For Si3Ge2C3 (Cmm2), the biaxial strain in the (001) plane is varied until the volume per atom equals 14.138 Å³ within 0.020 Å³. Each run is a GFN1-xTB calculation in tblite. Calculations can be carried out for -1.5, -0.75, 0, +0.75 and +1.5 % only, and at no other setting.

At 0 %, the first result is 14.255 Å³.

Stretching a crystal usually gives it more volume. With the value too high, this points to −0.75 % as the next setting. Result: 14.146 Å³.

This satisfies the tolerance, so no further runs are needed. Total: two runs.